The target is a density of 5.4 g/cm³, within 0.3 g/cm³. The candidates are 12 crystals that contain manganese. Each is calculated in turn with MACE-MPA-0 in MACE 0.3.16. For every candidate, the mean atomic mass is already known. It is listed below.

```
candidate    structure  mean atomic mass (u)
MnAlFeAu         F-43m                  83.7
MnFe            P4/mmm                  55.4
MnFeCo3Ni3        R-3m                  58.0
MnIr3         P6_3/mmc                 157.9
TaMn4Al8        I4/mmm                  47.4
Mn3Al5Cu3Hg       P4mm                  57.6
Mn2HgS3           P3m1                  67.8
MnGaNiPt         F-43m                  94.6
MnAlPt        P6_3/mmc                  92.3
CaMnSi          P4/nmm                  41.0
MnFe7            P-6m2                  55.7
LiMnS2            R-3m                  31.5
```

Among crystals that contain manganese, a higher mean atomic mass mostly goes with a higher density. Earlier results show this. We use it to pick the next candidate.

We start with MnAlPt. The result is 10.4 g/cm³. Too high. The next candidate needs a lower mean atomic mass. We take MnFe, at 55.4 u. The result is 8.5 g/cm³. This is too high. So a crystal with a lower mean atomic mass comes next. That is LiMnS2, with a mean atomic mass of 31.5 u. It gives 3.3 g/cm³. The linear estimate from the last two results is a mean atomic mass of about 41.2 u. The closest remaining candidate is CaMnSi, with 41.0 u. Its result is 3.4 g/cm³. The value falls short of the target. We pick a higher mean atomic mass. TaMn4Al8 has 47.4 u and yields 5.6 g/cm³. That is the crystal we wanted. The search took five runs.